**Which of the crystals that contain gallium has the wanted transverse speed of sound?**

This example searches 11 crystals that contain gallium for a transverse speed of sound of 3.545 km/s, within 0.080 km/s. Using VASP 6.6.1 with PBEsol, we calculate the candidates one by one.

We begin with what is already known. Earlier calculations provide the volume per atom for every candidate, and these values are collected here.

| candidate | structure | volume per atom (Å³) |
|---|---|---|
| AlGaCo2 | Heusler | 11.3 |
| Al2GaInSbAsP2 | Cm | 24.1 |
| GaBPN | Pmn2_1 | 11.6 |
| Al2GaIn3Sb6 | P-4m2 | 31.7 |
| AlGaIn2Bi2As2 | Pmm2 | 29.8 |
| GaInAg2O4 | P2/m | 13.2 |
| AlGaPN | Pmn2_1 | 15.1 |
| NbGaO4 | P2/c | 10.6 |
| GaAgTe2 | I-42d | 29.8 |
| GaInN2 | R3m | 13.4 |
| Ga2In2AsP3 | Amm2 | 23.3 |

Among crystals that contain gallium, earlier results show a general pattern: where the volume per atom is larger, the transverse speed of sound is mostly lower. This helps guide the search.

Our first choice is Al2GaIn3Sb6, and its transverse speed of sound turns out to be 2.163 km/s. That is too low, so the next candidate should have a smaller volume per atom: Al2GaInSbAsP2, at 24.1 Å³. It gives 2.760 km/s. A straight line through the last two results puts the target at a volume per atom of about 14.1 Å³. Of the remaining candidates, GaInN2 comes nearest, with 13.4 Å³, and gives 3.265 km/s. As the value falls short of the target, a crystal with a smaller volume per atom is chosen next. This is AlGaCo2, at 11.3 Å³, and the result is 3.509 km/s. This matches the target within the tolerance, so this crystal is the one we were looking for.